Here the question is at what share of Si replaced by Ge the volume per atom of Si3Sn (Fmm2) comes to 27.110 Å³ within 0.100 Å³, and it is answered by PET-OMAD-S calculations run in UPET 0.3.1. Runs are restricted to 0, 33.3, 66.7 and 100 %.

The search begins at 33.3 %, where the result is 25.253 Å³.
With the result too low and no direction yet known, a second calculation at 66.7 % gives 26.106 Å³.
A further step in the same direction, to 100 %, gives 27.128 Å³.
Since this is within the tolerance, no further runs are needed, and the search is complete after three runs.